The question for Sc3GaO6 (R3) is which biaxial strain in the (0001) plane puts its effective electron mass at 1.894 mₑ, allowing 0.010 mₑ either way. We find out with rev-vdW-DF2 calculations in VASP. The geometries were not relaxed in this step, but earlier with r2SCAN. Calculations were possible only at -2, -1, 0, +1 and +2 %.

At +2 %, the first calculation gives 1.973 mₑ. Our first run used the outermost setting there is, and the value it gave is too high. That leaves just one side to explore, so we move on to +1 %, which yields 1.898 mₑ. Since the result now agrees with the target within the tolerance, no further runs are needed.